Using MS2 in VASP 6.6.1, I look for the biaxial strain in the (0001) plane at which the mean nearest-neighbour distance of SiC (P6_3mc) equals 1.8633 Å, within 0.0030 Å. You can choose among -3, -1.5, 0, +1.5 and +3 %, since these are the settings at which runs can be done.

At 0 %, the first result is 1.8824 Å. With the value too high, I look at what we know: stretching a crystal usually moves its atoms apart. This points me to -1.5 %, and that run gives 1.8613 Å. This is within the tolerance of the target, so I stop here after two runs. Exactly 1.8633 Å would lie at about -1.36 %, interpolating between the runs.